Which of 13 crystals that contain indium has a volume per atom of 24.20 Å³, within 0.60 Å³? The volume per atom is calculated with PBE in VASP 6.6.1, one candidate at a time. The mean atomic mass of each candidate is already known and is listed below.

```
candidate,structure,mean atomic mass (u)
La3InN,Pm-3m,109
HfMnInNi2,P4_2/mnm,93
Na5In3O4,Fmmm,44
Sc4In2BN7,Imm2,37
In5P4N,R3m,71
AlIn4P5,R3m,64
Al2Ga3In3P8,C2,53
InAgSn,Cm,114
Al3In4BN8,Cm,41
YAlInN3,P2_1,45
Ga4InAs2P3,R3m,64
AlInSbAs,Pm,85
GaIn3As4,Cm,89
```

Since earlier results for crystals that contain indium show a higher mean atomic mass mostly going with a larger volume per atom, the mean atomic mass is used to guide the choice.

The first candidate is Sc4In2BN7, and its volume per atom comes out as 11.60 Å³.

The result lies below the target. The next candidate therefore has a higher mean atomic mass: GaIn3As4, at 89 u, which gives 28.10 Å³.

The last two results, joined by a straight line, point to a mean atomic mass of about 77 u. Running In5P4N (71 u), the nearest remaining, gives 24.30 Å³.

This is the crystal sought, since its result meets the target of 24.20 Å³.